In this example we had 11 crystals that contain tantalum and wanted to find one with a density of states near the Fermi level of 0.84 states/eV per atom, within 0.04 states/eV per atom. We calculated the density of states near the Fermi level with WC in GPAW, one candidate at a time. All structures had been relaxed with PBE before we ran the calculations described here. The mean atomic mass of each candidate was known beforehand and is listed below.

```
candidate          mean atomic mass (u)
Ta3Nb3Pb2 (R32)                   154.5
Ta6AlSb (Pm-3)                    154.3
TiTa2C3 (Immm)                     74.3
TaSi (I-4m2)                      104.5
TaWN2 (Imm2)                       98.2
TaSiC2 (P3m1)                      58.3
Sc2TaSbN4 (P-6m2)                  56.1
HfTi2TaSi4 (Pmmm)                  70.9
TaAl6W (C2/m)                      65.8
Ti2TaVSi4 (Pmm2)                   55.0
TiTaAl6 (C2/m)                     48.8
```

Our choice was guided by earlier results for crystals that contain tantalum. In those, a higher mean atomic mass had mostly come with a higher density of states near the Fermi level.

Our first calculation was for TaAl6W, which gave 0.41 states/eV per atom. Since the value was too low, the next candidate needed a higher mean atomic mass. We took TaSi (I-4m2) (104.5 u), which gave 0.53 states/eV per atom. We were below the target. Following the rule of thumb, we tried Ta6AlSb, whose mean atomic mass of 154.3 u is higher. The result was 1.18 states/eV per atom. The results and the rule behind the search told us that the wanted crystal should have a mean atomic mass between 104.5 u and 154.3 u. Since no candidate we had not yet tried lay in that range, we stopped there. Of the crystals we computed, TaSi (I-4m2) came closest, with a value of 0.53 states/eV per atom.